**Screening crystals of space group P4mm that contain platinum for a chosen Young's modulus**

Target: a Young's modulus of 75.10 GPa, with a tolerance of 3.00 GPa, from a pool of 12 crystals of space group P4mm that contain platinum. We calculate candidates one by one with SevenNet-0 in SevenNet. Here is the formation energy of each candidate, as found in earlier calculations.

```
candidate	formation energy (eV/atom)
Co2Cu4PdPt	0.037
Fe2Co3Ni2Pt7	-0.081
Fe2Co3Cu2Pt7	-0.133
Al2CoPtRu2	-0.492
CoCuPtRu	0.064
Mn2Fe2Co3Pt7	-0.099
MnFeNi9Pt	-0.044
Mn2Ni3Pt3	-0.183
Al3CoNiPt	-0.758
Mn3Ni2Pt3	-0.112
Ni3Pd2Pt3	0.049
Al2CuPtRu2	-0.434
```

Among crystals of space group P4mm that contain platinum, a higher formation energy has mostly gone with a higher Young's modulus in earlier results. That guides which candidate we try. The first calculation, for CoCuPtRu, gives a Young's modulus of 146.31 GPa. Since that is too high, we choose Al2CoPtRu2, with a lower formation energy of −0.492 eV/atom, and obtain 120.47 GPa. Too high, which points to a lower formation energy. Al3CoNiPt, at −0.758 eV/atom, gives 76.29 GPa. That matches the target 75.10 GPa within the tolerance, so this is the crystal we wanted.